**Screening crystals of space group P3m1 that contain sulfur for a given lattice parameter a**

Which of 13 crystals of space group P3m1 that contain sulfur has a lattice parameter a of 4.135 Å, within 0.030 Å? We compute the lattice parameter a one candidate at a time with SevenNet-l3i5 in SevenNet. Candidates and their mean atomic mass, known beforehand:

```
candidate  mean atomic mass (u)
MgHgS2                    72.25
YAgSO                     61.21
MgCd2S3                   57.55
MgZn2HgS4                 60.49
CdHgTeS                  118.16
BaTiS3                    56.28
Cd3SeS2                   80.05
MnZnSO                    42.09
MgZnCdS3                  49.71
CaBe2CS                   20.43
MgHg2S3                   86.94
MgZn2S3                   41.87
Zn6SeS5                   52.63
```

For crystals of space group P3m1 that contain sulfur, earlier results mostly pair a higher mean atomic mass with a larger lattice parameter a, and this guides the search.

We start with YAgSO, which gives 4.770 Å. Too high. Next is MgZn2S3, with the lower mean atomic mass of 41.87 u, giving 3.909 Å. From a straight line through the last two points, the mean atomic mass should be near 46.95 u. We choose MgZnCdS3, with 49.71 u, and obtain 4.017 Å. A straight line through the last two results puts the target at a mean atomic mass of about 58.28 u. Closest among those left is MgCd2S3 (57.55 u), which gives 4.146 Å. This lies close enough to the target of 4.135 Å, which makes this crystal the answer.